## Picking a crystal from films with (001) faces by its ionisation energy

The task is to pick out, among 11 films with (001) faces, one with an ionisation energy of 6.07 eV, within 0.10 eV. Each candidate is calculated in turn with PBE in VASP 6.6.1. The structures themselves were not optimized in this step but had already been relaxed with PBEsol. Each candidate's band gap has been calculated before, and those values are collected below.

```
candidate     crystal structure                     film  band gap (eV)
MoPbO4(001)              I4_1/a                   12.0 Å          2.525
Hg2P3Cl(001)               C2/c                    3.7 Å          1.952
SrMgS2(001)                   –  10 Å, Sr at the surface          1.951
SnTe(001)             rock salt                   12.6 Å          0.380
HfTiO4(001)                P2/c                    7.6 Å          2.293
ZrO2(001)                P2_1/c                    5.2 Å          3.987
Si3Ge2(001)                C2/m         16.0 Å, H-capped          0.812
Ge2SnO6(001)               C2/c                    8.0 Å          1.075
InSb(001)                  Pa-3                    4.0 Å          1.364
TiO2(001)              I4_1/amd                    4.8 Å          1.841
Bi2O3(001)                 Pccn                    5.6 Å          1.581
```

Past results for films with (001) faces suggest that a larger band gap mostly comes with a higher ionisation energy. The search leans on that tendency when picking candidates.

1. The calculation begins with Si3Ge2(001) and returns 4.59 eV.
2. The value lies below the target. A larger band gap is needed, and Hg2P3Cl(001), with 1.952 eV, gives 5.28 eV.
3. That is too low, so the next candidate should have a larger band gap: MoPbO4(001), with 2.525 eV. It gives 6.96 eV.
4. A linear estimate places the target at a band gap of around 2.221 eV, so the next candidate is HfTiO4(001), whose band gap is 2.293 eV. It gives 6.01 eV.

This result is close enough to the target of 6.07 eV, which makes this crystal the one sought.